Which strain along [001] under uniaxial stress gives LaScO3 (Pnma) the wanted minimum direct gap

For LaScO3 (Pnma), the strain along [001] under uniaxial stress that gives a minimum direct gap of 3.93 eV, within 0.01 eV, is sought here with PBEsol in the unnamed plane-wave code. The accessible settings are limited to -1.5, 0, +1.5 and +3 %, and no intermediate values can be run.

The first run, at +3 %, gives 3.78 eV. With the first run at the end of the available range and its result too low, all remaining candidates lie on one side. +1.5 % is tried next and gives 3.86 eV.

Using a straight line through the last two runs, the estimate is about +0.2 %. The nearest setting, 0 %, yields 3.93 eV. This is within the tolerance of the target, and the search ends.